**Screening crystals of four elements by band gap**

The question is which of 13 crystals of four elements has a band gap of 2.085 eV, within 0.200 eV. The band gap is calculated for one candidate at a time with r2SCAN in GPAW. All structures had first been relaxed using PBEsol. For all candidates the mean atomic mass is known in advance:

| candidate | structure | mean atomic mass (u) |
|---|---|---|
| CsAlSiO4 | Pna2_1 | 36 |
| TaGeSnC | P3m1 | 96 |
| LaYAl2O6 | I-42m | 38 |
| SnGeSiC | R3m | 58 |
| TiPtTe2Se2 | P3m1 | 109 |
| FeNiPdPt | P4/mmm | 104 |
| MgZn3Hg2Se6 | Cc | 91 |
| Li3TlH8N4 | I-4 | 18 |
| In4SbAsP2 | Pmm2 | 90 |
| SrTi2PbO6 | I-42m | 49 |
| AlGaAsP | R3m | 51 |
| Co5Ni3SiGe3 | P3m1 | 60 |
| HfTaNiSi2 | I-4m2 | 95 |

The choice is guided by earlier results for crystals of four elements. In these, crystals with a higher mean atomic mass mostly have a smaller band gap.

TaGeSnC is calculated first and gives 0.000 eV.

Since the value is too low, a lower mean atomic mass is needed. Co5Ni3SiGe3 has 60 u and gives 0.000 eV.

Too low, so I pick Li3TlH8N4, whose mean atomic mass is lower at 18 u. Its result is 2.014 eV.

This is the crystal that was looked for, so the search ends here.